## Search over pressure for a target density in MoSnS4 (P3m1)

The search described below seeks the pressure at which MoSnS4 (P3m1) has a density of 5.3 g/cm³, within 0.1 g/cm³, with every run done with rev-vdW-DF2 in VASP. Runs are available at 0, 2, 4 and 8 GPa and at no other settings, which means the setting in question can only be one of these.

The first run, at 0 GPa, gives 4.7 g/cm³. It is known that pressure raises the density. With the current value too low, this pointed the search toward 4 GPa, and the run there gave 5.0 g/cm³. From a straight line through the last two runs, the target should be reached at about 8.0 GPa. The next run is therefore made at 8 GPa, the nearest setting available, and gives 5.3 g/cm³. That is close enough to 5.3 g/cm³ to fall within the tolerance, and no further runs were needed.